## Thickness of a film with (10-10) faces as a control parameter for the electron affinity of AlInCu2O4 (P-3m1)

The thickness of a film with (10-10) faces at which the electron affinity of AlInCu2O4 (P-3m1) reaches 4.951 eV, within 0.004 eV, was determined from LDA calculations performed with CP2K. The atomic positions and cell parameters had been optimized with PBEsol before these calculations were performed. The available settings are restricted to 5.3, 8, 10.6 and 13.3 Å.

The search was started at 5.3 Å, where 4.806 eV was found. The first run was performed at an end of the range of settings and fell short of the target. The remaining candidates therefore lay on one side only, and the calculation was repeated with 8 Å, giving 4.911 eV. The last step went in the right direction but not far enough, so 10.6 Å was tried next. It gave 4.951 eV. Agreement within the tolerance was thereby reached after three runs, and the search was ended.